We search 8 crystals with the cubic Laves structure that contain aluminium for one whose Young's modulus equals 150.90 GPa within 3.00 GPa. Each candidate requires a calculation with PBEsol, carried out in VASP 6.6.1.

The mean nearest-neighbour distance of each candidate is known from earlier calculations and is listed in the following table.

| candidate | mean nearest-neighbour distance (Å) |
|---|---|
| LaAl2 | 3.0138 |
| ScAl2 | 2.8154 |
| SrAl2 | 3.0669 |
| BaAl2 | 3.1383 |
| ZrAl2 | 2.7922 |
| YAl2 | 2.9192 |
| LuAl2 | 2.8709 |
| CaAl2 | 2.9721 |

Among crystals with the cubic Laves structure that contain aluminium, a larger mean nearest-neighbour distance has mostly been found together with a lower Young's modulus in earlier results. The search makes use of this. Starting with LaAl2, the Young's modulus is found to be 119.03 GPa. The result falls short of the target. The next candidate therefore has a smaller mean nearest-neighbour distance: YAl2 (2.9192 Å), which gives 152.58 GPa. The result falls within the tolerance, and the search among the crystals stops here after two runs.